Finding a given electronic permittivity within crystals that contain strontium

Among 11 crystals that contain strontium, one with an electronic permittivity of 5.0, within 0.2, is sought. Each candidate gets a separate PBEsol calculation in VASP. For each candidate, the band gap from earlier calculations is as follows:

```
candidate,structure,band gap (eV)
SrMgF4,P4/nmm,5.8
SrS,rock salt,2.3
Sr2ZrPbO6,Fm-3m,2.7
Sr2AsBr,R-3m,1.3
SrCaC2O6,R-3,4.9
Sr3HfTi2O9,P-3m1,2.2
Sr2ZrTiO6,P4/m,2.3
Sr2ScVO6,I4/m,1.4
Sr2H3NO6,P-62m,2.7
SrSe2,I4/mcm,0.4
SrTi2GeO6,P4mm,1.2
```

Among crystals that contain strontium, earlier results link a larger band gap to a lower electronic permittivity in most cases. The search uses this.

Candidate one is Sr2ScVO6, at 6.5.

Above the target. Next is Sr2ZrPbO6, whose band gap is larger at 2.7 eV, giving 4.8.

This crystal fits the target, and no further candidates are needed.